# Finding the biaxial strain in the (001) plane that gives Mg2ZnO3 (Immm) its wanted volume per atom

For Mg2ZnO3 (Immm), we search for the biaxial strain in the (001) plane that yields a volume per atom of 9.68 Å³ within 0.03 Å³, running CHGNet 0.3.0+D3(BJ) calculations in the chgnet package. Only the settings 0, +1.5, +3 and +4.5 % enter the calculations, so the answer must come from among them.

Starting at 0 %, we find 9.51 Å³. The search now has a value that is too low. Because stretching a crystal usually gives it more volume, it turns to +1.5 %, and this run produces 9.69 Å³. The value now falls within the tolerance, which ends the search after two runs. Interpolation between the runs puts exactly 9.68 Å³ at about +1.42 %.